Among 12 crystals that contain niobium, we look for one with a band gap of 3.675 eV, to within 0.100 eV. Each candidate is calculated in turn, with LDA in ABINIT. The geometries come from an earlier relaxation with PBEsol.

We start from the known mean atomic mass of each candidate:

| candidate | structure | mean atomic mass (u) |
|---|---|---|
| LiNbF6 | R-3 | 27 |
| TaNbIn2O8 | P2 | 53 |
| Na3NbS4 | P-43m | 36 |
| Sc2TaNbO8 | P2 | 41 |
| KNbO3 | R3m | 36 |
| LiNbO2 | P6_3/mmc | 33 |
| TaNbMo2 | Cmm2 | 116 |
| NbInO4 | P2/c | 45 |
| NbMoCN | P3m1 | 54 |
| Zr2NbCN2 | I4mm | 53 |
| NbCrCN | P3m1 | 43 |
| Zr2TiNbSi4 | Pmm2 | 54 |

The choice is guided by earlier results for crystals that contain niobium, in which those with a higher mean atomic mass mostly have a smaller band gap. Starting with LiNbF6, we get 5.429 eV. Too high, so we move to a higher mean atomic mass and try NbInO4 (45 u), which gives 3.176 eV. A straight line through the last two results puts the target at a mean atomic mass of about 41 u. Of those left, Sc2TaNbO8 comes nearest (41 u), and it gives 3.687 eV. So this is the crystal we wanted, and the search ends here.